Among 10 crystals that contain bismuth, one is sought whose density equals 11.698 g/cm³ within 0.300 g/cm³. The candidates are calculated one after the other with PBEsol in VASP. For each candidate, the already known mean atomic mass is listed below.

| candidate | structure | mean atomic mass (u) |
|---|---|---|
| CoRuBi2O6 | C2/m | 67 |
| AuBi3 | Fm-3m | 206 |
| BaMg2BiAs | C2/m | 94 |
| CoBi | NiAs type | 134 |
| Ga2InBiAs2 | P3m1 | 102 |
| TaSiBi | P4/nmm | 139 |
| AuBiTe2 | P3m1 | 165 |
| La2BiN | P4/nmm | 125 |
| Cs2AgBiBr6 | P4/mmm | 106 |
| In2BiP | P3m1 | 117 |

Earlier results for crystals that contain bismuth show that those with a higher mean atomic mass mostly have a higher density. This guides the choice of candidates.

The search begins with BaMg2BiAs. Its density is calculated to be 5.256 g/cm³. Since the value is too low, a candidate with a higher mean atomic mass is chosen, namely AuBiTe2 (165 u). The calculation gives 7.739 g/cm³. The value is too low. Taking AuBi3 next, whose mean atomic mass is 206 u and thus higher, gives 12.755 g/cm³. Since the required mean atomic mass should lie between 165 u and 206 u, as the results and the guiding rule indicate, and since no untried candidate has a mean atomic mass in that interval, the search closes without a result. The closest value found was AuBi3's, 12.755 g/cm³.